### Finding the biaxial strain in the (001) plane at which SiGeSn2O8 (Cmm2) reaches a target density

At which biaxial strain in the (001) plane does the density of SiGeSn2O8 (Cmm2) reach 6.150 g/cm³, within 0.010 g/cm³? We answer this with rigid-ion Morse calculations in LAMMPS. We can only run the calculation at -1, 0, +1 and +2 %. No other settings are available.

The first setting is 0 %. It gives 6.231 g/cm³. From physics we know that stretching a crystal usually lowers its density. The current value is too high, so we move to +2 %. The result is 6.054 g/cm³. Fit a straight line to the last two points. It predicts the target at about +0.9 %. So we try +1 %, which gives 6.143 g/cm³. This is close enough to 6.150 g/cm³. The search ends after three runs.